This brief looks for the pressure at which CoSi2 (fluorite) has a lattice parameter a of 5.297 Å, to within 0.003 Å. The calculations use rSCAN and are run with GPAW. For reference, the available settings are 0, 2, 4 and 6 GPa, and no others.

The search starts at 6 GPa, with a result of 5.274 Å. The value so far is too low. Since pressure usually shortens the lattice parameters, the next run moves to 4 GPa, which gives 5.291 Å. The value moved toward the target but did not reach it. Going further, to 2 GPa, gives 5.307 Å. Between 2 GPa and 4 GPa, two adjacent settings, the result passes the target of 5.297 Å without landing within the tolerance. The nearer one is 4 GPa, which gives 5.291 Å. A linear estimate places the target at about 3.3 GPa.